The question was at which biaxial strain in the (0001) plane the maximum zone-centre phonon frequency without LO shift of ZrSe2 (CdI2 type) would reach 255.33 cm⁻¹, within 0.90 cm⁻¹. Calculations with r2SCAN+D3(BJ) in VASP 6.6.1 were used to answer it. Only the settings -2.25, -1.5, -0.75 and 0 % were open to calculation.

The first run, at -1.5 %, gave 261.89 cm⁻¹. The value was too high. Since one run alone did not indicate the direction, a second one followed at 0 %, giving 252.87 cm⁻¹. A straight line through the last two runs reached the target at about -0.41 %. The nearest available setting was -0.75 %, which gave 257.41 cm⁻¹. Neither of the neighbouring settings -0.75 % and 0 % gave a result within the tolerance, although the target of 255.33 cm⁻¹ lay between them. Of the two, -0.75 % was closer, with 257.41 cm⁻¹. By a straight line between the results, the target corresponded to about -0.41 %.